Using PW91 in SIESTA, we look through 9 crystals that contain tantalum one by one for a minimum direct gap of 3.747 eV, within 0.070 eV. Structures were not relaxed in these runs but taken from a prior relaxation with PBE. The mean atomic mass of all candidates is already available, as shown in the following table.

| candidate | structure | mean atomic mass (u) |
|---|---|---|
| Ta3N5 | Cmcm | 77 |
| Ta2O5 | Cmmm | 63 |
| Ta2Zn2O7 | C2/m | 55 |
| ScTaPb2O6 | P4/mmm | 74 |
| TaNbAg2O6 | C2/c | 59 |
| TaNbH2O6 | C2/c | 37 |
| TaVO5 | P2_1/m | 45 |
| TaAsO5 | Pnma | 48 |
| Ta2O5 | Pmmn | 63 |

In earlier work on crystals that contain tantalum, the minimum direct gap has generally been smaller where the mean atomic mass is higher, so we pick candidates with that in mind.

We start with Ta2Zn2O7, which gives 3.528 eV.

Too low, then, so we look for a lower mean atomic mass and pick TaAsO5 (48 u). The result is 2.914 eV.

With TaAsO5, the result moves further from the target rather than closer, so the mean atomic mass alone cannot guide the search. We keep going. Since the value is too low, a crystal with a lower mean atomic mass comes next. That is TaNbH2O6, at 37 u, and it yields 3.711 eV.

That makes this the crystal we were after, and the search is complete.